**Finding the biaxial strain in the (010) plane at which FeSe2 (Pnnm) reaches a chosen minimum direct gap**

We want to know the biaxial strain in the (010) plane for which the minimum direct gap of FeSe2 (Pnnm) comes to 0.806 eV within 0.005 eV. Calculations with PBE, carried out in VASP, will tell us. For this task, the runs have been set up at -1, 0, +1 and +2 % and at no other settings.

At 0 %, where we start, the calculation gives 0.842 eV. Because the result is too high and a single run says nothing about the direction, we add a run at -1 %. The result is 0.871 eV. Fitting a straight line through the last two runs, we expect the target at about +1.2 %, so the next run is at +1 %, the nearest possible setting. It gives 0.807 eV. This lies within the tolerance of the target, so the search ends here.